Finding the share of Al replaced by In at which AlN (wurtzite) reaches a target mean nearest-neighbour distance

We want the share of Al replaced by In at which AlN (wurtzite) has a mean nearest-neighbour distance of 1.93 Å. A tolerance of 0.01 Å is allowed. The runs use PBEsol in VASP. Only 0, 25, 50, 75 and 100 % can be used as settings.

At 75 %, the first run gives 1.99 Å.

That is above the target. A single run cannot tell the direction, so we also try 50 %. It gives 1.96 Å.

The linear estimate from the last two runs is about 25 %. We take 25 %, the closest available setting. The result is 1.93 Å.

This meets the target of 1.93 Å. The search took three runs.